## Setting the volume per atom of TiTaNbN3 (Pmm2) by strain along [001] under uniaxial stress

This section determines the strain along [001] under uniaxial stress at which TiTaNbN3 (Pmm2) has a volume per atom of 10.173 Å³, within 0.010 Å³, using PBEsol in VASP 6.6.1. Runs are restricted to -2, -1, 0, +1 and +2 %, and no intermediate settings can be computed.

Starting at +1 %, the calculation yields 10.345 Å³.

Because stretching a crystal usually gives it more volume, a value that is too high calls for a move toward −1 %. The run there gives 10.234 Å³.

According to a straight line through the last two runs, about −2.1 % should meet the target. The run at −2 %, the closest setting, gives 10.179 Å³.

This lies within the tolerance, and the search ends here.